For Si7SnC8 (P3m1), the strain along [0001] under uniaxial stress is adjusted until the calculated band gap lies within 0.008 eV of 1.984 eV. All runs use GFN1-xTB in tblite. Only the settings -3, -2, -1 and 0 % can be computed.

The first run, at -3 %, gives 2.009 eV. With -2 %, the next run gives 1.986 eV. This setting was chosen because the first run, made at the outermost available setting, gave a value above the target, which leaves settings on one side only. The tolerance is met, and no further runs are needed. The search took two runs.